We search for the share of Sr replaced by Ba that brings the lattice parameter a of SrSnO3 (Imma) to 5.7846 Å, allowing 0.0100 Å, using PBEsol in VASP. The available runs cover 0, 25, 75 and 100 % and no other settings.

The search begins at 0 %, which gives 5.7177 Å.

Run one was made at the edge of the available settings. Its value was too low, which leaves settings on one side only. Setting 25 % comes next and gives 5.7548 Å.

Since the last step fell short, we go on to 75 %, which returns 5.8186 Å.

The search ends without a match. Settings 25 % and 75 % are neighbours, and their results enclose 5.7846 Å, yet both fall outside the tolerance. Closest is 25 % at 5.7548 Å. Linear interpolation puts the target near 48 %.